The aim is to find the thickness of a film with (10-10) faces at which the minimum direct gap of InAs (wurtzite) reaches 1.57 eV, within 0.05 eV. Calculations with PBEsol+D3 in SIESTA 5.4.2 answer this. Calculations could be carried out at 3.7, 7.4, 11.2 and 14.9 Å and at no other settings.

We begin at 11.2 Å. The result is 0.70 eV. The target is higher than this. A second point at 3.7 Å is taken to find the direction. It returns 1.60 eV. This is close enough to the target value of 1.57 eV. The search therefore ends.